**Which of the films that contain molybdenum meets the density of states near the Fermi level requirement**

This memo describes a search among 10 films that contain molybdenum for a crystal whose density of states near the Fermi level is 0.56 states/eV per atom, within 0.02 states/eV per atom. Each candidate is calculated in turn with LDA in Quantum ESPRESSO. From earlier calculations, the mean nearest-neighbour distance is already known for each candidate. The values are as follows.

| candidate | crystal structure | film | mean nearest-neighbour distance (Å) |
|---|---|---|---|
| WMoN2(100) | Pnnm | 4.9 Å | 2.065 |
| Mo2N(10-11) | R-3m | 9.8 Å | 2.073 |
| WMoC2S2(010) | Cm | 3.7 Å | 1.877 |
| HfMoCN(11-20) | P3m1 | 7.4 Å | 2.082 |
| TiMoN2(10-10) | P-3m1 | 4.9 Å | 2.019 |
| Ti3Mo2Si5(010) | – | 10 Å, Mo at the surface | 2.601 |
| NiMo2B2(010) | Immm | 6.7 Å | 2.016 |
| Nb2W3Mo2(100) | C2/m | 9.9 Å | 2.659 |
| TiMo(010) | Cmme | 6.8 Å | 2.572 |
| WMoSi4(100) | C2/m | 11.7 Å | 2.531 |

In earlier results for films that contain molybdenum, the mean nearest-neighbour distance and the density of states near the Fermi level mostly rise together, so that a larger mean nearest-neighbour distance tends to mean a higher density of states near the Fermi level. The candidates are picked with this in mind.

The search begins with Ti3Mo2Si5(010). Its density of states near the Fermi level is 0.89 states/eV per atom. The result is above the target. We therefore move to a crystal with a smaller mean nearest-neighbour distance, namely HfMoCN(11-20) (2.082 Å), which gives 0.55 states/eV per atom. That value is close enough to 0.56 states/eV per atom, so this crystal is the one sought, found after two runs.